There are 15 crystals that contain boron to choose from, and the aim is a volume per atom of 11.25 Å³, within 0.30 Å³. Each candidate's volume per atom is computed separately at the PBE level in VASP.

For each candidate, the mean atomic mass is available beforehand, as shown below.

| candidate | mean atomic mass (u) |
|---|---|
| B3N (R3m) | 11.61 |
| NbSiB3 (cubic perovskite) | 30.68 |
| Na3GeBH2 (P4/mmm) | 22.06 |
| Zn3BH4 (P-43m) | 26.37 |
| SiB (Cmcm) | 19.45 |
| BC5 (Cmmm) | 11.81 |
| Al2BAs3 (R-3m) | 48.26 |
| Ga2BAs3 (P2_1) | 62.50 |
| AlB2P3 (P4mm) | 23.59 |
| NaB2 (P6/mmm) | 14.87 |
| Pt2B (P6_3/mmc) | 133.66 |
| Si4B (Im-3m) | 24.63 |
| LuW3B (P4mm) | 147.46 |
| GaB (Fd-3m) | 40.27 |
| RbB3H3 (Fm-3m) | 17.27 |

The choice is guided by earlier results for crystals that contain boron, in which the volume per atom is mostly larger where the mean atomic mass is higher.

Starting with GaB, one obtains a volume per atom of 12.79 Å³. To lower the result, a candidate with a lower mean atomic mass is needed, and Na3GeBH2 (22.06 u) is calculated next, giving 19.05 Å³. Contrary to the rule of thumb, Na3GeBH2 has moved away from the target, and so the mean atomic mass cannot be the only factor. We carry on with the remaining candidates. Being too high, the result points towards a lower mean atomic mass. The choice falls on B3N (11.61 u), which gives 6.83 Å³. A straight line through the last two results puts the target at a mean atomic mass of about 15.39 u. Of the remaining candidates, NaB2 comes nearest (14.87 u), and it gives 11.48 Å³. The target of 11.25 Å³ is matched to within the tolerance, and the search among the crystals stops here.